For GaP (zinc blende), we look for the share of P replaced by N that gives a density of 4.113 g/cm³, to within 0.100 g/cm³. Each run is a PET-MAD-S 1.6 calculation in UPET. The choice is restricted to 0, 25, 50, 75 and 100 %, since these are the only settings at which a run can be made.

Our first calculation is made at 100 %. It gives 6.113 g/cm³.

Starting at an end of the range gave a value that was too high. That leaves a single direction to search in, and the next choice is 75 %. It yields 5.460 g/cm³.

The last two points, joined by a straight line, reach the target at about 23 %. At 25 %, the nearest setting, the result is 4.518 g/cm³.

Drawing a straight line through the last two results, we expect the target at roughly 4 %. We run at 0 %, the closest available setting, and obtain 4.135 g/cm³.

This meets the tolerance, and no further runs are needed.